At which strain along [010] under uniaxial stress does the mean nearest-neighbour distance of Li2TaNbO6 (C2) come to 2.0036 Å, within 0.0006 Å? Calculations with SevenNet-l3i5+D3(BJ) in SevenNet are used to answer this. Calculations are available only at the following settings: 0, +1.2, +2.4 and +3.6 %.

At +1.2 %, the first run yields 1.9996 Å. That falls short of the target, but one point alone does not indicate which way to go. A second run at +2.4 % gives 1.9959 Å.

A linear estimate from the last two runs puts the target at about -0.1 %. The closest setting available is 0 %, and it gives 2.0033 Å. This value is acceptable, being within the tolerance, and the search concludes with three runs in all.

The complete record of these runs follows, arranged in the order in which they were performed.

```
strain (%)  mean nearest-neighbour distance (Å)
1.2                                      1.9996
2.4                                      1.9959
0                                        2.0033
```